What pressure brings the lattice parameter a of SiPbC2 (Pmm2) to a target value

At what pressure does SiPbC2 (Pmm2) get a lattice parameter a of 2.674 Å, within 0.001 Å? Calculations with rev-vdW-DF2 in VASP 6.6.1 answer that. Keep in mind that calculations could only be done for 0, 0.5, 1, 1.5 and 2 GPa.

At 0 GPa, the first calculation comes out at 2.685 Å. Here the physics helps: pressure usually shortens the lattice parameters. With the current value too high, the search moves to 1 GPa, giving 2.679 Å. Linearly, the last two runs point to about 1.83 GPa. I used 2 GPa, the nearest setting, and got 2.674 Å. Close enough: the result is within tolerance, and three runs were needed in total.